### Finding the biaxial strain in the (001) plane that gives AuSn8Sb (C222) a desired density

Here the question is at which biaxial strain in the (001) plane the density of AuSn8Sb (C222) comes to 7.69 g/cm³ (within 0.01 g/cm³). Calculations with r2SCAN in the unnamed plane-wave code provide the answer. Runs are available at -2.4, -1.6, -0.8 and 0 % and at no other settings.

Beginning at 0 %, we find 7.64 g/cm³. The value so far is too low. Since stretching a crystal usually lowers its density, the next run moved to -1.6 %, which gave 7.73 g/cm³. The linear estimate based on the last two runs is about -0.89 %. Running at -0.8 %, the nearest setting on offer, gives 7.69 g/cm³. The result falls within the tolerance, so this setting is the one we keep.